Among 14 crystals that contain lead we look for a crystal whose elastic constant C33 is 368 GPa to within 10 GPa. Each candidate is calculated separately with PBEsol, using VASP 6.6.1. For each candidate, the table lists the formation energy obtained in earlier calculations.

| candidate | structure | formation energy (eV/atom) |
|---|---|---|
| BaPb2S3 | P-3m1 | -1.05 |
| MgPb3S4 | R-3m | -0.74 |
| BaZr2PbO6 | P4/mmm | -2.97 |
| ScPb2SbO6 | P4/mmm | -1.91 |
| Si5Pb | P3m1 | 0.24 |
| CdPb2S3 | P-3m1 | -0.53 |
| SnPb4Se3S2 | R-3m | -0.52 |
| PbO2 | rutile | -0.92 |
| SrHf2PbO6 | P4/mmm | -3.05 |
| Ba3Hf2PbO9 | P4/mmm | -2.91 |
| SiGe2Pb | P-4m2 | 0.22 |
| Pb5Se4S | I4/mmm | -0.54 |
| MgPbSeS | P4/mmm | -0.82 |
| MgSnPbTe3 | P3m1 | -0.48 |

For crystals that contain lead, earlier results suggest that a higher formation energy usually comes with a lower elastic constant C33, so the choice follows that trend.

For MgPbSeS, chosen first, the result is 136 GPa. Since the value falls short of the target, we turn to a crystal with a lower formation energy, SrHf2PbO6 (-3.05 eV/atom). Its result is 366 GPa. Its result lies within the tolerance, so this is the crystal that was looked for.